For TiSiC2 (P3m1), I want the biaxial strain in the (0001) plane that puts the density at 3.62 g/cm³, within 0.01 g/cm³. The runs use LDA in the unnamed plane-wave code. I could only run the calculations at -1, 0, +1 and +2 %.

The run at 0 % comes first and gives 3.67 g/cm³. Because stretching a crystal usually lowers its density and the current value is too high, the next setting to try is +2 %. It gives 3.57 g/cm³. The last two runs, joined by a straight line, point to about +1.0 %. I take +1 % as the nearest setting and obtain 3.62 g/cm³. This is within the tolerance, so I stopped after three runs.